Matching a wanted formation energy among crystals of space group P-62m that contain phosphorus

To find a formation energy of -1.047 eV/atom, within 0.020 eV/atom, among 10 crystals of space group P-62m that contain phosphorus, we calculate the formation energy of single candidates in turn, with PBE in CP2K 2026.2.

The table below lists the mean atomic mass of each candidate, which is already known.

| candidate | mean atomic mass (u) |
|---|---|
| Mn3Co3AsP2 | 53.16 |
| ZrCuP | 61.91 |
| NiPdP | 65.36 |
| ZrNiP | 60.30 |
| MnPtP | 93.66 |
| ZrCoP | 60.38 |
| NaSrP | 47.19 |
| NaScAg2P2 | 57.61 |
| MnNiP | 48.20 |
| PdPtP | 110.82 |

Earlier results for crystals of space group P-62m that contain phosphorus show that those with a higher mean atomic mass mostly have a higher formation energy. We use this to guide the choice. We begin with ZrNiP, for which the calculation gives -1.071 eV/atom. Since we are below the target, we choose a crystal with a higher mean atomic mass. ZrCuP, at 61.91 u, gives -0.790 eV/atom. Since we are above the target, we choose a crystal with a lower mean atomic mass. ZrCoP, at 60.38 u, gives -1.049 eV/atom. This value is within the tolerance, so this crystal is the one we wanted.